# The share of P replaced by Sb at which Al5AsP4 (I-4) reaches the wanted lattice parameter a

In this part we want to find the share of P replaced by Sb at which the lattice parameter a of Al5AsP4 (I-4) reaches 8.949 Å, within 0.050 Å. To answer this we ran calculations with MACE-MPA-0 in MACE. Only the settings 0, 25, 50, 75 and 100 % were possible for the runs.

The run at 50 % comes out at 9.155 Å.

Since this is too high and we do not yet know which way the value changes, we also ran 0 %, which gives 8.741 Å.

A straight line through the last two runs reaches the target at about 25 %. The nearest setting we can use is 25 %, and it gives 8.939 Å.

That lies within the tolerance of the target, so no more runs are needed.